This entry determines the biaxial strain in the (0001) plane at which the minimum direct gap of BeTe (wurtzite) reaches 3.436 eV, within 0.002 eV, using vdW-DF-C09 calculations in SIESTA. The data cover the settings -2.25, -1.5, -0.75 and 0 % and no others.

Starting at -2.25 % yields 3.282 eV.

Too low a value at the very first setting, which lies at one end of the range, leaves settings on one side only. Of these, -0.75 % is tried next and gives 3.436 eV.

Here the result is close enough to 3.436 eV to fall within the tolerance, which ends the search.